The question was at which biaxial strain in the (110) plane the density of PdSe2 (Pa-3) reached 7.31 g/cm³, within 0.01 g/cm³. We answered it with PBEsol calculations in SIESTA 5.4.2. We could run the calculations at -1.5, -0.75, 0, +0.75 and +1.5 % and at no other settings.

At 0 %, the first run gave 7.35 g/cm³.

We had a value that was too high. The physics was clear: stretching a crystal usually lowers its density. So +0.75 % came next. Its result was 7.31 g/cm³.

That fell within the tolerance. No further run was needed.